To find the thickness of a hydrogen-capped film with (110) faces at which GeSn (zinc blende) has an electron affinity of 3.4 eV (within 0.1 eV), I did a series of r2SCAN+rVV10 runs with VASP. I should mention that the crystal structures were relaxed beforehand with PBE, not with the method used here. I should mention that I'm limited to 4.4, 6.6, 8.8 and 11 Å, and runs at any other setting aren't possible.

I started at 11 Å, which gave 4.0 eV.

The first run used a setting at one end of the range, and its result was too high. That leaves only the settings on one side, so I tried 8.8 Å next, which gave 3.8 eV.

Since the value moved towards the target without reaching it, I carried on in the same direction to 6.6 Å, which gave 3.7 eV.

The change was in the right direction, only too small. The next run, further on at 4.4 Å, gave 3.4 eV.

That falls within the tolerance, so no further runs were needed.